**Finding the pressure at which CdSe (wurtzite) reaches a given change in volume per atom**

At what pressure does the change in volume per atom of CdSe (wurtzite) reach -11.4 %, to within 0.4 %? We answer this with calculations using r2SCAN in GPAW. The setting cannot be varied freely here, because results can be obtained at 2, 4, 6 and 8 GPa and at no other values.

We begin at 6 GPa and obtain -8.9 %. Because the value is too high and one point fixes no direction, we take a second point at 4 GPa, where we find -6.4 %.

Drawing a straight line through the last two results, we expect the target near 8.0 GPa. We therefore run at 8 GPa, the closest setting available, and obtain -11.1 %. This falls within the tolerance, and with it the search ends after three runs in all.